The search covers 10 crystals of space group C2/m. Sought: a minimum direct gap of 0.686 eV within 0.100 eV, calculated with r2SCAN in the unnamed plane-wave code, one candidate per run.

The mean atomic mass is already known for each candidate:

```
candidate   mean atomic mass (u)
ScAl2Cu3O6                    32
Si3SnO8                       28
Cd3Se2S                       88
Sc4InN5                       36
YNbO4                         41
Zn2Sn5O7                      60
ScGa2Cu3O6                    39
NbAlO4                        31
ScIn2Cu3O6                    47
Ca5SeS4                       41
```

For crystals of space group C2/m, mean atomic mass and minimum direct gap have mostly moved in opposite directions in earlier results: a higher mean atomic mass, a smaller minimum direct gap. Candidates are picked accordingly. First candidate: ScGa2Cu3O6, with a minimum direct gap of 1.767 eV. Since the value is above the target, ScIn2Cu3O6 follows, with its higher mean atomic mass of 47 u. It gives 1.395 eV. Straight-line estimate: mean atomic mass 62 u. Next: Zn2Sn5O7, at 60 u. Result 0.699 eV. This crystal meets the target within tolerance, found after three runs. End of search.